### Matching a target defect formation energy within a set of chlorine vacancies

Among 8 chlorine vacancies, we look for a defect formation energy of 1.82 eV. A deviation of up to 0.10 eV is accepted. Candidates are calculated one by one with PBE, using GPAW. We already know the maximum shift of a host atom of every candidate from earlier calculations. Here they are.

| candidate | crystal structure | defect | max. shift of a host atom (Å) |
|---|---|---|---|
| CsKTeCl6 | F-43m | Cl vacancy, cell of 35 atoms | 0.5 |
| Li5CuCl6 | P3m1 | Cl vacancy (site 4 of 6), cell of 35 atoms | 0.6 |
| Ca2SnPCl3 | P4/mmm | Cl vacancy (next to 2 Ca and 2 Sn), cell of 27 atoms | 0.8 |
| K2NaCl3 | P-3m1 | Cl vacancy (next to 3 K and 3 Na), cell of 23 atoms | 0.1 |
| Tl3Br2Cl | P-6m2 | Cl vacancy, −2.4% biaxial strain in the (0001) plane, cell of 23 atoms | 0.2 |
| CsK3Cl4 | Pm-3m | Cl vacancy (next to 6 K), cell of 31 atoms | 0.1 |
| Na2BrCl | R-3m | Cl vacancy, cell of 27 atoms | 0.0 |
| Rb2TeCl6 | Fm-3m | Cl vacancy, cell of 35 atoms | 0.3 |

In chlorine vacancies, maximum shift of a host atom and defect formation energy mostly move in opposite directions: a larger maximum shift of a host atom goes with a lower defect formation energy. Earlier results show this, and we use it here.

We start with the Cl vacancy in Tl3Br2Cl. The result is 3.08 eV. Too high. We move to a larger maximum shift of a host atom and pick the Cl vacancy in CsKTeCl6, whose maximum shift of a host atom is 0.5 Å. This gives 1.79 eV. So the search ends with this crystal, close enough to 1.82 eV.